Here the task is to find the pressure that brings the band gap of TeSO6 (R-3) to 2.876 eV, with a tolerance of 0.010 eV. The runs are done with HSE06@PBE in GPAW 26.7.0. The crystal structures had been relaxed beforehand with a different method, PBEsol. Runs are possible at 0, 1.5, 3 and 4.5 GPa, and at no other settings.

At 0 GPa I obtain 2.804 eV.

My first run used a setting at one end of the range, and the value came out too low. That leaves settings on one side only, so I try 3 GPa next, which gives 2.937 eV.

From a straight line through the two latest points I estimate about 1.6 GPa. So I run at 1.5 GPa, the nearest setting available, and find 2.872 eV.

This is near enough to 2.876 eV, and the search is finished.